This section finds the strain along [100] under uniaxial stress that gives TaNbC2 (Cm) a volume per atom of 11.22 Å³. The tolerance is 0.02 Å³. PBE calculations in VASP 6.6.1 are used. Calculations can be done at -4.5, -3, -1.5 and 0 % only.

The search begins at -1.5 %, which gives 11.17 Å³.

So far the value is too low. We know that stretching a crystal usually gives it more volume. The search therefore moves to 0 % and obtains 11.25 Å³.

The target of 11.22 Å³ lies between the results for -1.5 % and 0 %, which are neighbouring settings. Neither result is within the tolerance. The closest is 0 %, with 11.25 Å³. A straight line between the two results reaches the target at about -0.6 %.